### Search for a formation energy target among crystals that contain yttrium

This section searches 10 crystals that contain yttrium for a formation energy of -1.81 eV/atom within 0.04 eV/atom, calculating one candidate after another with r2SCAN in the unnamed code.

Values of volume per atom for the candidates, from earlier calculations:

| candidate | structure | volume per atom (Å³) |
|---|---|---|
| Y3Ga2InN6 | Cm | 12.733 |
| YSc2N3 | I4/mmm | 12.579 |
| YPd3I2N2 | Cc | 22.635 |
| YGa2InO6 | P-3m1 | 11.926 |
| YNi2P2 | I4/mmm | 13.924 |
| YHfN2 | R-3m | 12.877 |
| Y2Sc5GaN8 | P4/mmm | 12.067 |
| Y6ScAlN8 | C2/m | 13.478 |
| Y2Sc2InN5 | C2/m | 12.978 |
| YSc2InN4 | I-4m2 | 12.566 |

The choice is guided by earlier results for crystals that contain yttrium, in which a larger volume per atom was mostly accompanied by a higher formation energy.

Run 1: YPd3I2N2, -0.27 eV/atom.

The result exceeds the target. The next candidate has a smaller volume per atom: YNi2P2 (13.924 Å³), giving -1.10 eV/atom.

Since the value lies above the target, YGa2InO6 is chosen for its smaller volume per atom of 11.926 Å³. It yields -2.46 eV/atom.

From a straight line through the two latest results, the volume per atom sought is about 12.881 Å³, so YHfN2, whose volume per atom of 12.877 Å³ is nearest among those remaining, is calculated next. It gives -1.99 eV/atom.

A linear estimate gives about 13.241 Å³ for the volume per atom required. Among the candidates not yet calculated, Y6ScAlN8 is closest at 13.478 Å³. Its result is -1.81 eV/atom.

With this result the crystal matches the target of -1.81 eV/atom within the tolerance, and the search stops.